This search uses PBE+D3(BJ) in GPAW 26.7.0 to find out at which number of layers the minimum direct gap of GaS (R3m) comes to 1.921 eV, within 0.050 eV. The available settings are limited to 1, 2, 3 and 4 layers.

We start at 1 layer, which gives 2.691 eV. Run one used an extreme setting, and its value was too high. That leaves settings on one side only, and 2 layers comes next, giving 2.156 eV. Since the last step helped but fell short, we continue to 3 layers. The result is 1.912 eV. That is within tolerance of the target, so the search stops here after three runs.